For La2O3 (P-3m1), the strain along [0001] under uniaxial stress was sought at which the band gap equals 6.338 eV, within 0.010 eV. The answer was obtained from PBE0@PBE calculations in GPAW. Before these calculations, the structures were relaxed with PBEsol. Calculations are restricted to the settings -3.6, -2.4, -1.2 and 0 %, and no others can be run.

At −1.2 %, the first run gave 6.413 eV. Too high a value was obtained, and one run does not show which way to go. A second run at −2.4 % gave 6.341 eV. This lies within the tolerance, and the search was stopped after two runs.